## Searching among crystals of three elements for a wanted minimum direct gap

We search 11 crystals of three elements for a minimum direct gap of 0.84 eV, within 0.10 eV, running PBE in Quantum ESPRESSO 7.5 for one candidate at a time.

The table below lists the formation energy for each candidate, taken from earlier calculations.

```
candidate	structure	formation energy (eV/atom)
BPC2	P222_1	0.185
CaZn2N2	P-3m1	-0.372
ZrHf3O8	C222	-3.469
MgSn4O5	R3m	-1.230
NaAu3S2	C2/m	-0.241
MnGa2O4	spinel	-1.729
LiNO2	Imm2	-0.863
CsPbBr3	Amm2	-1.416
Sc2GaN3	P3m1	-1.232
Al2CS	P3m1	-0.474
LiAlO2	P6_3/mmc	-2.501
```

The choice is guided by earlier results for crystals of three elements, where a higher formation energy mostly went along with a smaller minimum direct gap.

For ZrHf3O8, the first crystal calculated, the minimum direct gap is 4.33 eV. That result is too high, so a crystal with a higher formation energy comes next: Al2CS, whose formation energy is -0.474 eV/atom. It gives 2.17 eV. The last value is too high. A higher formation energy points to BPC2, at 0.185 eV/atom, which gives 0.79 eV. The value is within the tolerance, so the search ends with this crystal after three runs.